The question here is at which share of Se replaced by Te the lattice parameter a of GeSnSe4 (single layer) reaches 3.7670 Å, within 0.0100 Å, and we answer it with r2SCAN calculations in VASP. Runs are only possible at the following settings: 0, 12.5, 62.5, 75 and 100 %.

At 100 %, the first calculation yields 3.9613 Å. Since the extreme setting we began with gave a value that was too high, the search could only proceed in one direction. Running 75 % next gave 3.9002 Å. From a straight line through the previous two points, the target should lie at roughly 20 %. Running at the nearest setting, 12.5 %, gives 3.7609 Å. That is close enough to the target of 3.7670 Å, and no further runs are needed.